BaZrAl2O6 (R32): vary pressure until the density is 5.822 g/cm³ (tolerance 0.007 g/cm³). Calculated with PET-OMAD-S using UPET. Runs are available only at 0, 1.5, 3 and 4.5 GPa.

First run at 1.5 GPa gives 5.875 g/cm³.

Because pressure raises the density, a value that is too high calls for a step toward 0 GPa. Run at 0 GPa: 5.823 g/cm³. The result is close enough to 5.822 g/cm³. Search ends.